This search looked for the strain along [0001] under uniaxial stress that gave SiGeO4 (P6_3) a volume per atom of 16.648 Å³, within 0.009 Å³. The volume per atom was calculated with PET-OMAD-S, using UPET. Because runs were possible at -1.5, 0, +1.5 and +3 % only, the search was restricted to this set of settings.

At +1.5 %, the first calculation gave 16.705 Å³. At this point the value was too high. From physics, stretching a crystal usually gives it more volume. Following this, 0 % was run next and gave 16.644 Å³. As this was close enough to 16.648 Å³, the search was finished. Interpolating between the runs, exactly 16.648 Å³ would have been reached at about +0.10 %.